At which biaxial strain in its plane does the ionisation energy of WTeSe (single layer) reach 4.795 eV, within 0.009 eV? PBE calculations in PySCF 2.15.1 answer this. Relaxation of the structures had been done earlier, with PBEsol. Runs can be done only at -2.4, -1.2, 0, +1.2 and +2.4 %.

The run at 0 % comes first and returns 4.751 eV.

The value falls short of the target. To find the direction, a second run is made at +1.2 %. It gives 4.796 eV. That meets the target 4.795 eV within the tolerance. Search complete after two runs.